Which of the crystals of space group Pnma has the formation energy we want

Out of 11 crystals of space group Pnma, we want the one with a formation energy of −2.905 eV/atom, give or take 0.090 eV/atom. Each candidate gets its own PBE+U run in VASP. We already know the volume per atom of each candidate from earlier calculations. Here they are.

```
candidate	volume per atom (Å³)
CrCuSiO4	10.8
NaVRhO4	10.7
NaMnF3	13.3
NaMnAsO4	13.4
GdGaCo	21.1
BaFeSiO4	15.1
Gd2DyPt	28.5
PrCoO3	12.0
RbVNiO4	19.0
GdScO3	12.8
GdAlPd2	19.0
```

Earlier results on crystals of space group Pnma tell us something. Volumes per atom and formation energies mostly rise together there. A larger volume per atom points to a higher formation energy. That guides the search. For GdScO3, the formation energy is −3.912 eV/atom. That's our starting point. Too low. So next we want a larger volume per atom. That's GdAlPd2, at 19.0 Å³. It gives −0.885 eV/atom. The straight line through the last two results hits the target near 14.9 Å³ in volume per atom. Of the crystals left, BaFeSiO4 is nearest, with 15.1 Å³. It comes out at −2.846 eV/atom. That is within the tolerance of the target. So we have found it, after three runs.